This section determines the thickness of a film with (101) faces at which the minimum direct gap of TiO2 (I4_1/amd) reaches 3.81 eV, within 0.03 eV, using r2SCAN calculations in the unnamed code. Runs can be carried out at 3.5, 7, 10.5 and 14 Å, and at no other setting.

Starting at 14 Å, the calculation returns 3.26 eV. The value from the first run, made at the end of the available range, is too low. The search accordingly moves to the settings that remain on one side, beginning with 10.5 Å, which gives 3.42 eV. Continuing in the same direction, the next run at 7 Å gives 3.67 eV. The value moved toward the target without reaching it, and the search continues further at 3.5 Å, which gives 3.81 eV. The result therefore matches the target of 3.81 eV within the tolerance, and no further runs are needed.